**Tuning the lattice parameter c of ZrTiO4 (P-4m2) by pressure**

We want the pressure at which ZrTiO4 (P-4m2) has a lattice parameter c of 5.027 Å, to within 0.010 Å. The runs below use PBEsol in VASP 6.6.1. For this question, the choice is limited to 0, 5, 10 and 20 GPa, since those are the only settings at which runs are possible.

The first run, at 0 GPa, gives 5.146 Å. The current value is too high, and pressure usually shortens the lattice parameters. This points to 5 GPa as the next setting. The run gives 5.076 Å. A linear estimate from the last two runs puts the target near 8.5 GPa. We run at 10 GPa, the closest available setting, and get 5.020 Å. That result is close enough to the target, and the search ends.